Volume per atom of GeSn3C2 (P3m1) as a function of biaxial strain in the (0001) plane

Calculations in UPET with PET-MAD-S 1.6 are used here. They should find the biaxial strain in the (0001) plane at which GeSn3C2 (P3m1) reaches a volume per atom of 18.94 Å³, within 0.05 Å³. Only a limited set of settings is available. It consists of -3.6, -2.4, -1.2 and 0 %.

First try: 0 %. This gives 19.58 Å³. Our value is too high. Because stretching a crystal usually gives it more volume, the search moves toward −1.2 %. That run gives 19.24 Å³. The linear estimate from the last two runs is −2.3 %. Nearest to that is −2.4 %, which gives 18.93 Å³. Close enough. The target of 18.94 Å³ is reached, and the search ends after three runs.